Suppose we need ZnSnO2 (Pmm2) with a band gap of 0.78 eV, within 0.03 eV. Which pressure achieves this? Calculations with LDA in CP2K will tell. These values were computed on structures relaxed beforehand with PBE+D3(BJ). Calculations are available only at the following settings: 0, 2, 4 and 6 GPa.

At 0 GPa, the first result is 1.30 eV. Our first choice was an extreme setting, and it produced a value that is too high. Only one side of the range is left to search. Running 4 GPa gives 1.04 eV. That step went the right way but not far enough, so the next run is at 6 GPa, further on. It gives 0.78 eV. Since this result is within the tolerance of the target, no further run is needed.